For AlSb (zinc blende), we look for the share of Sb replaced by As that brings the mean nearest-neighbour distance to 2.526 Å, allowing a tolerance of 0.010 Å. Each run is a PET-OMat-S+D3(BJ) calculation in UPET. Only the following settings can be computed: 0, 25, 50, 75 and 100 %.

Our starting point is 25 %. There the result is 2.561 Å. We are too high so far, but one point alone does not show the direction. A run at 75 % gives 2.494 Å. Fitting a straight line to the last two points, we expect the target at roughly 51 %. The closest available choice, 50 %, yields 2.529 Å. With this, the target of 2.526 Å is met within the tolerance, and we stop.